The question here is which of 14 crystals that contain niobium has a formation energy of -2.87 eV/atom to within 0.10 eV/atom. We calculate the formation energy candidate by candidate with SevenNet-l3i5, using SevenNet 0.13.0.

Earlier calculations give the mean nearest-neighbour distance for every candidate, as summarised in the following table.

```
candidate    structure  mean nearest-neighbour distance (Å)
Nb6InPt          P-4m2                                 2.68
TaNb3As2P2        Pmm2                                 2.59
Ca2ZrNbO6         I4/m                                 2.14
Nb2Co7WMo3         R3m                                 2.48
TaNb5Fe7           R3m                                 2.58
LuNbO4            P2/c                                 1.98
K2TaNbO6          Amm2                                 2.11
Ba4NbSbS8         C2/m                                 2.69
Nb4AsP3           Pmm2                                 2.57
TaNbCN              C2                                 2.25
HfTi2NbSi8        Amm2                                 2.53
NbZn3       Cu3Au type                                 2.79
NbAl5CuW        P4/mmm                                 2.68
HfNb3N4          Pm-3m                                 2.24
```

Earlier results for crystals that contain niobium show that those with a larger mean nearest-neighbour distance mostly have a higher formation energy, and we use this to guide the choice among them.

1. Calculating NbZn3 first, we find a formation energy of -0.17 eV/atom.
2. Being above the target, this calls for a candidate with a smaller mean nearest-neighbour distance. Ca2ZrNbO6, at 2.14 Å, gives -2.92 eV/atom.

This is within the tolerance of the target value, so this crystal is the one we were looking for, found after two runs.